We want to find the biaxial strain in its plane at which the maximum zone-centre phonon frequency without LO shift of PtSeS (single layer) reaches 314.5 cm⁻¹, within 0.4 cm⁻¹. To answer this, we run rev-vdW-DF2 calculations in CP2K 2026.2. The settings open to us are limited to -0.8, 0, +0.8 and +1.6 %, so only these can be considered.

Our starting point is 0 %. There the result is 317.1 cm⁻¹. The value is above the target. With only one run we cannot yet tell the direction, so we try +0.8 % next, which gives 314.3 cm⁻¹. With this, the target of 314.5 cm⁻¹ is met within the tolerance, and we stop.